Setting the pressure to reach a target density in GaIn3As2P2 (Amm2)

The aim was a density of 5.13 g/cm³ for GaIn3As2P2 (Amm2), within 0.01 g/cm³, by varying the pressure. Calculations used CHGNet 0.3.0 in the chgnet package. Only 0, 0.5, 1 and 2 GPa are available as settings for the runs.

The first run, at 0 GPa, gives 4.93 g/cm³. The current result is too low. Because pressure raises the density, the search moved to 0.5 GPa, which gave 4.99 g/cm³. A straight line through the last two runs points to about 1.67 GPa. The run at 2 GPa, the nearest setting, gives 5.13 g/cm³. This is within the tolerance, and the search ends.